This section searches for the strain along [0001] under uniaxial stress at which HfSiC2 (R3m) has a volume per atom of 13.19 Å³, within 0.01 Å³. The runs use optB88-vdW in CP2K. Results are available for -2, -1, 0, +1 and +2 %, and nowhere in between.

The search opens with a run at -1 %, which gives 13.06 Å³. The value so far is too low. Since stretching a crystal usually gives it more volume, the next run uses 0 %, which gives 13.12 Å³. Following a straight line through the last two points, the target should be reached near +1.2 %. At +1 %, the closest available setting, the result is 13.19 Å³. Since this lies within the tolerance of the target, no further runs are needed.